The density of WMoSe2S2 (P-6m2) as a function of biaxial strain in the (0001) plane: locating the target

The question for WMoSe2S2 (P-6m2) is at which biaxial strain in the (0001) plane its density reaches 7.41 g/cm³, within 0.02 g/cm³. We are answering it with PBE+D3(BJ) calculations in GPAW. Only 0, +1, +2 and +3 % are open to us as settings for the runs.

The first run, at 0 %, gives 7.52 g/cm³.

Our current value is too high, and stretching a crystal usually lowers its density. That tells us which side to search, so the next setting was +1 %, giving 7.40 g/cm³.

That result falls inside the tolerance, which completes the search.

Between the runs, the value would hit exactly 7.41 g/cm³ at roughly +0.92 %, going by interpolation.